### Finding the biaxial strain in the (10-10) plane that gives LiNbO3 (R3c) the volume per atom we want

At what biaxial strain in the (10-10) plane does the volume per atom of LiNbO3 (R3c) reach 10.844 Å³, to within 0.010 Å³? In this example we answer that question with PET-OMat-S calculations in UPET 0.3.1. We are limited to a fixed set of settings here, namely -1.5, -1, -0.5 and 0 %, so no other values can be chosen.

Starting at −1 %, we obtain 10.914 Å³. With the value currently too high, we can use the fact that stretching a crystal usually gives it more volume. This points us to −1.5 %, which gives 10.843 Å³. This is within the tolerance, so the search ends here.